**Looking through crystals of space group I-4m2 that contain arsenic for a set value of formation energy**

Our target is a formation energy of -0.627 eV/atom, within 0.030 eV/atom, among 13 crystals of space group I-4m2 that contain arsenic. The formation energy is calculated one crystal at a time with SevenNet-0 in SevenNet 0.13.0.

From earlier calculations we already know the volume per atom of each candidate:

| candidate | volume per atom (Å³) |
|---|---|
| BaMnCoAs2 | 20.6 |
| Al2GaAs3 | 23.6 |
| Al5AsP4 | 21.3 |
| Al2Ga3Sb2As3 | 26.1 |
| Al3SbAs2 | 25.5 |
| In5AsP4 | 27.0 |
| In3SbAs2 | 31.8 |
| GaIn2As2P | 26.4 |
| SrMnAgAs2 | 22.8 |
| LaGdAs2O8 | 14.7 |
| Ga3SbAs2 | 25.7 |
| In5Sb3As2 | 33.7 |
| Lu2VAsS8 | 24.0 |

Earlier results for crystals of space group I-4m2 that contain arsenic show that those with a larger volume per atom mostly have a higher formation energy. We use this to guide the choice.

1. We begin with Ga3SbAs2, which gives -0.263 eV/atom.
2. Since the result is above the target, we pick SrMnAgAs2, with a smaller volume per atom of 22.8 Å³. Result: -0.488 eV/atom.
3. Drawing a straight line through the two latest results, we expect the target near a volume per atom of 21.0 Å³. We take Al5AsP4 (21.3 Å³) and get -0.618 eV/atom.

That matches -0.627 eV/atom within the tolerance, so this crystal is our answer.